The problem is to find which of 10 crystals that contain nitrogen has a minimum direct gap of 4.2 eV, within 0.1 eV. The minimum direct gap is calculated with PBEsol in SIESTA, for one candidate at a time. The geometries were not optimized anew: they had been relaxed beforehand with PBE.

The known values of the mean atomic mass for the candidates are given in the following table.

```
candidate    structure  mean atomic mass (u)
Si2CN4            Aea2                  17.7
YAlGa2N4            Pm                  38.9
Sc3Al3In2N8         Pm                  34.8
YSc6InN8          Pmm2                  36.6
Mg2SiSnN4           C2                  31.4
Sc4In3N7          R-3m                  44.5
YAl3N4            P3m1                  28.2
Hf5GeN8            I-4                  76.9
Ge3Sn3N8          R-3m                  49.0
HfSi5N8            I-4                  30.8
```

Earlier results for crystals that contain nitrogen show that those with a higher mean atomic mass mostly have a smaller minimum direct gap. This guides the choice of the next candidate.

For YAlGa2N4, the first candidate, the minimum direct gap is found to be 2.0 eV.

This is too low, so a crystal with a lower mean atomic mass is taken next: YAl3N4, with a mean atomic mass of 28.2 u. It gives 2.6 eV.

Since the value is too low, the next candidate should have a lower mean atomic mass. We choose Si2CN4 (17.7 u), which gives 4.2 eV.

The result matches the target of 4.2 eV within the tolerance, so this is the crystal we were looking for.